At which biaxial strain in the (010) plane does the band gap of CaSO4 (Cmcm) reach 8.338 eV, to within 0.020 eV? Calculations with HSE06@PBE in GPAW are used to find out. The geometries were not relaxed with the method used here but beforehand with PBEsol. Only the settings -4.5, -3, -1.5 and 0 % are available for calculation.

The first run, at 0 %, gives 8.110 eV. With the first run already at an end of the range and its value too low, there was just one direction left to go. Moving that way to -3 % gave 8.344 eV. This is within the tolerance of the target, and the search is complete.